Finding the biaxial strain in the (100) plane that gives SiO2 (I4_1/amd) a chosen electronic permittivity

For SiO2 (I4_1/amd), the task is to locate the biaxial strain in the (100) plane that gives an electronic permittivity of 3.34, with a tolerance of 0.01. The runs are done with PBEsol in VASP 6.6.1. It is worth keeping in mind that the runs are limited to a fixed set of settings, namely 0, +1.5, +3 and +4.5 %.

The search begins at 0 %, where the value is 3.26. Since the first run, made at the end of the range, gave a value that was too low, every setting that could raise it lies on the same side. We take +1.5 % next and find 3.28. The last step went the right way but not far enough, so the next run is at +4.5 %, further on. It gives 3.34. This result is close enough to the target of 3.34, and the search stops after three runs.